The thickness of a film with (100) faces is sought at which the minimum direct gap of GeO2 (rutile) comes to 1.97 eV, to within 0.04 eV. Runs use PBE with VASP. Calculations are available only at 4.5, 6.7, 8.9 and 11.2 Å.

The search begins at 11.2 Å with a result of 1.78 eV. Because the first run, at the end of the range, gave too low a value, all remaining candidates lie on one side. The next is 6.7 Å, with a result of 2.19 eV. The target lies between the results at 6.7 Å and 11.2 Å, so 8.9 Å is next. It gives 1.95 eV. With this run the target of 1.97 eV is reached within the tolerance, after three runs in all.

Below is a list of all runs, in the order in which they were made.

```
thickness (Å)  minimum direct gap (eV)
11.2                              1.78
6.7                               2.19
8.9                               1.95
```